Goal: find the biaxial strain in its plane at which the band gap of Hf2TeSeS2 (single layer) reaches 0.50 eV, within 0.01 eV. Calculations with PBEsol in GPAW 26.7.0. Only 0, +0.5, +1 and +1.5 % are open for calculation.

Starting at 0 %: 0.38 eV. Too low on the first run, which already used an extreme setting. The search can only continue on the opposite side. +1 % gives 0.50 eV. This result is close enough to 0.50 eV, and the search ends.